A volume per atom of 14.08 Å³, within 0.03 Å³, is targeted for BaTaO3 (cubic perovskite) by varying the biaxial strain in the (111) plane. All runs were made in CP2K 2026.2 with rev-vdW-DF2. Calculations can be carried out at -2, -1, 0, +1 and +2 % only.

The first run, at 0 %, gives 13.77 Å³. The value so far is too low. Since stretching a crystal usually gives it more volume, the next run uses +2 %, which gives 14.09 Å³. The target of 14.08 Å³ is thus met within tolerance, and the search stops here. If the runs are interpolated, exactly 14.08 Å³ corresponds to about +1.94 %.